At what biaxial strain in the (100) plane does the mean nearest-neighbour distance of NiPtIr2Si4 (Pm) come to 2.390 Å, within 0.002 Å? To find out, we ran SevenNet-0 calculations in SevenNet at several settings. Only the settings -3, -2, -1 and 0 % are available for runs, so the search is limited to these.

The search begins at 0 %, where the value is 2.404 Å. Our current value is too high. Physics points the way here: stretching a crystal usually moves its atoms apart. Following that, we moved to -2 % and obtained 2.387 Å. Since the results at -2 % and 0 % bracket the target, we try -1 %, which lies between them, and get 2.395 Å. The target of 2.390 Å lies between the results for -2 % and -1 %, two neighbouring settings, and neither is close enough to count. The search therefore ends with -2 % as the closest setting, at 2.387 Å. Linear interpolation between the two results suggests the target would be reached at about -1.6 %.